**Which of the crystals of space group C2/m has the wanted band gap**

To find a crystal with a band gap of 0.39 eV, within 0.06 eV, among 8 crystals of space group C2/m, we calculate the band gap of the candidates one by one, with PBE in CP2K 2026.2. The following table lists the formation energy for each candidate, taken from earlier calculations.

| candidate | formation energy (eV/atom) |
|---|---|
| Li2ScBiS4 | -1.2784 |
| Hf2SiGeO8 | -2.7000 |
| CaGa4 | -0.3598 |
| LaZrC4 | -0.1439 |
| Sc5ZrN6 | -1.9610 |
| SnPb5Se2S4 | -0.5307 |
| Y2Ti2O7 | -3.3462 |
| SiGePb2 | 0.2583 |

Earlier results for crystals of space group C2/m show that those with a higher formation energy mostly have a smaller band gap, and this guides the choice.

The first candidate is CaGa4, and its band gap comes out as 0.00 eV.

That is too low, so we turn to a crystal with a lower formation energy: Li2ScBiS4, whose formation energy is -1.2784 eV/atom. It gives 1.59 eV.

The straight line through the two most recent results meets the target at a formation energy near -0.5851 eV/atom. So SnPb5Se2S4 is next, at -0.5307 eV/atom, and it gives 0.28 eV.

Here the search comes to an end, and without a result. What the computations and the guiding rule tell us is that the formation energy of the wanted crystal lies between -1.2784 eV/atom and -0.5307 eV/atom. None of the candidates still untried sits in that range. For reference, the closest we got was 0.28 eV, for SnPb5Se2S4, across three runs in total.